## A search among crystals of four elements for a crystal with a given bulk modulus

We look for a crystal among 13 crystals of four elements whose bulk modulus is 52 GPa, to within 3 GPa. Each candidate is calculated separately with PET-MAD-S 1.6+D3(BJ), using UPET.

Previous calculations provide the volume per atom of all candidates, and we summarise them in the table that follows.

```
candidate,structure,volume per atom (Å³)
Ga2CuAgSe4,I-4,22.933
Al2B3As3P2,Cm,15.765
GaInAg2S4,I-4,22.633
Li2TiMoO6,R3,9.855
Ga7InTe3Se5,P3m1,27.188
AlGaIn4As6,Cm,26.032
Al2Ag2TeSe3,C2,25.566
Al2InP2N,P3m1,18.372
ZnIn4CdSe8,C2,27.654
In4TeSeS2,Cm,29.515
LiMoBiO6,Imma,15.674
MgScSe2I,I-4m2,29.004
GaIn3TeSe3,Pm,29.389
```

Among crystals of four elements, a larger volume per atom mostly goes with a lower bulk modulus, as earlier results show. We use this to choose which candidate to calculate. The first calculation, for Ga7InTe3Se5, gives 29 GPa. Since we are below the target, we move to a smaller volume per atom. GaInAg2S4, at 22.633 Å³, gives 62 GPa. The last two results, on a straight line, point to a volume per atom of roughly 24.013 Å³. Among those left, Ga2CuAgSe4 is closest (22.933 Å³). Result: 62 GPa. Since we are above the target, we move to a larger volume per atom. Al2Ag2TeSe3, at 25.566 Å³, gives 54 GPa. Hence this crystal is the one we set out to find, and the search ends.